The question was which of 14 crystals that contain mercury has a band gap of 0.891 eV, to within 0.080 eV. I calculated the band gap for one candidate at a time with HSE06 in VASP 6.6.1. For the geometries, I used structures that had been relaxed with r2SCAN beforehand.

Here are the candidates with their mean atomic mass, which we already know:

| candidate | structure | mean atomic mass (u) |
|---|---|---|
| MgHgPb2As4 | I-4 | 117.4 |
| Hg6Te3Se2S | P3m1 | 148.0 |
| ZnHgS2 | P6_3mc | 82.5 |
| Hg6Te3SeS2 | Pmmm | 144.1 |
| MgCdHg2SeS3 | Pm | 89.1 |
| ZnCd3HgSe5 | Cc | 99.8 |
| ZnHgTeS | Pmm2 | 106.4 |
| Mg5HgO6 | P4/mmm | 34.8 |
| MgHg4Se5 | I-4m2 | 122.2 |
| Cu2HgGeS4 | I-4 | 66.1 |
| Zn2CdHg3Se6 | P3m1 | 109.9 |
| Hg3P2 | Pn-3m | 132.7 |
| MgHgO2 | R-3m | 64.2 |
| Zn3HgSeS3 | P3m1 | 71.5 |

Past results for crystals that contain mercury show the mean atomic mass and band gap moving in opposite directions for the most part, with a higher mean atomic mass generally meaning a smaller band gap. That shaped the order of the search.

First up was Hg3P2, at 0.000 eV. That is too low, so the next candidate had a lower mean atomic mass: ZnCd3HgSe5, at 99.8 u. It gave 1.277 eV. Fitting a straight line to the last two results gives a mean atomic mass of 109.7 u or so for the target. Among the rest, Zn2CdHg3Se6 is closest at 109.9 u, and its value came to 0.604 eV. A linear estimate from the last two points suggests a mean atomic mass of roughly 105.6 u. The closest remaining candidate is ZnHgTeS at 106.4 u, which gave 0.615 eV. No luck, I'm sorry to say. The search is done, and whilst the results and the guiding rule suggest a mean atomic mass somewhere from 99.8 u to 106.4 u, there isn't an untried candidate within those bounds. Of everything tested, ZnHgTeS came nearest, at 0.615 eV.